Using tblite with GFN1-xTB, we vary the strain along [100] under uniaxial stress for Si3GeSnC3 (Pmm2) until its transverse strain comes to -0.90 %, within 0.09 %. Only the settings -3, -1.5, +1.5 and +3 % can be computed, and the search is restricted to them.

The search begins at -1.5 %, which gives 0.43 %. So far the result is too high. It is known that a crystal that is stretched in one direction usually shrinks across it. This points to +1.5 % as the next setting, which yields -0.45 %. The straight line through the last two results meets the target at roughly +3.0 %. Running at the nearest setting, +3 %, gives -0.85 %. That meets the target of -0.90 % within the tolerance. The search ends after three runs.